A search over the biaxial strain in the (001) plane for a desired onset of strong absorption in Ba3In2O6 (I4/mmm)

The question considered here is which biaxial strain in the (001) plane brings the onset of strong absorption of Ba3In2O6 (I4/mmm) to 4.219 eV, to within 0.020 eV. It is answered by calculations in VASP 6.6.1 with r2SCAN (shifted to the SCAN0 gap). Runs were possible at -2.4, -1.6, -0.8 and 0 % only, and the discussion below is confined to these settings.

Beginning at 0 %, the first run returns 3.857 eV.

The value obtained at the extreme setting used first is too low. This leaves only the settings on one side to be examined, beginning with -0.8 %, for which the calculation gives 3.972 eV.

Drawing a straight line through the two most recent results, the target would be met at approximately -2.52 %. The calculation is therefore made at -2.4 %, the nearest available setting, and gives 4.223 eV.

This is sufficiently close to the target value of 4.219 eV, and the search ends here.

For reference, the following table lists every run in the sequence in which it was performed.

| strain (%) | onset of absorption above 10 per μm (eV) |
|---|---|
| 0 | 3.857 |
| -0.8 | 3.972 |
| -2.4 | 4.223 |